You want to know what pressure brings the lattice parameter c of BaAl2SnO6 (R32) to 13.5978 Å, give or take 0.0100 Å. I find out with MACE-MPA-0 in MACE. Keep in mind that the setup allows 0, 2.5, 5 and 7.5 GPa and nothing else.

The first result, at 0 GPa, is 13.7015 Å. At this point the result is too high, and pressure usually shortens the lattice parameters. That points to 5 GPa, and the run there gives 13.4947 Å. The linear estimate from the last two runs puts the target at about 2.5 GPa. At 2.5 GPa, the closest setting I can use, the value is 13.5931 Å. It falls within the tolerance, which ends the search after three runs.